Which of these 11 films that contain copper comes to a surface energy of 1.36 J/m² within 0.06 J/m²? Candidates are taken one at a time, with PBEsol calculations in the unnamed code.

The table below gives the mean nearest-neighbour distance of every candidate, taken from earlier calculations.

```
candidate       crystal structure    film  mean nearest-neighbour distance (Å)
CuBSe2(110)                 I-42d   5.6 Å                               2.0824
InCuSe2(110)                I-42d   8.2 Å                               2.3999
CuSe(110)             zinc blende   7.6 Å                               2.2839
CuPd(110)               CsCl type   6.3 Å                               2.5459
CuAuSb(010)                  Pmm2   6.3 Å                               2.6290
BaCuF4(010)                Cmc2_1  14.3 Å                               2.0824
CuAu3(311)             Cu3Au type   6.0 Å                               2.6438
CoCuAg2(010)                 C2/m   8.0 Å                               2.4960
Ba2CuP2O8(001)               C2/m   6.6 Å                               1.7345
Co2CuAg(010)                   Cm   6.5 Å                               2.3954
Nd2CuO4(100)               I4/mmm   3.9 Å                               2.0753
```

As a guide: in earlier results for films that contain copper, a larger mean nearest-neighbour distance usually came with a higher surface energy.

Starting with CuSe(110): 0.51 J/m². That is too low, so a crystal with a larger mean nearest-neighbour distance is next: CuAu3(311), whose mean nearest-neighbour distance is 2.6438 Å. It gives 1.34 J/m². This crystal meets the target of 1.36 J/m², so no further candidates need checking.